To find a crystal among 17 crystals of two elements whose minimum direct gap equals 2.48 eV within 0.20 eV, we calculated the minimum direct gap candidate by candidate using LDA in ABINIT. Prior to these calculations, the crystal structures were relaxed with PBEsol. Each candidate's mean atomic mass was known beforehand and is given in the table below.

\begin{tabular}{lrr}
\hline
candidate & structure & mean atomic mass (u) \\
\hline
MgH2 & rutile & 9 \\
SnO2 & P4\_2/nmc & 50 \\
RbH & rock salt & 43 \\
SiO2 & I4\_1/amd & 20 \\
TiO2 & I4\_1/amd & 27 \\
Al4C3 & R-3m & 21 \\
SiC & R3m & 20 \\
ZrO2 & fluorite & 41 \\
HfO2 & P2\_1/c & 70 \\
SiO2 & P4\_12\_12 & 20 \\
BeTe & wurtzite & 68 \\
TiO2 & P6\_3/mmc & 27 \\
Si9Ge & I-4 & 33 \\
Sn3N4 & I-43d & 59 \\
HfS2 & P2\_1/c & 81 \\
SiC & zinc blende & 20 \\
AlF3 & R-3c & 21 \\
\hline
\end{tabular}

Since earlier results for crystals of two elements show that a smaller minimum direct gap is mostly found where the mean atomic mass is higher, the search was directed accordingly.

We began with ZrO2, for which the calculation yields 3.71 eV.

This is above the target, so we turned to a crystal with a higher mean atomic mass, namely Sn3N4 (59 u), which gives 0.32 eV.

Going by a linear estimate through the last two results, the target lies at a mean atomic mass near 48 u. Among the remaining crystals, SnO2 is closest with 50 u, and it gives 0.97 eV.

This is below the target, so we turned to a crystal with a lower mean atomic mass, namely RbH (43 u), which gives 2.50 eV.

With agreement within the tolerance, this crystal is the one sought, found after four runs.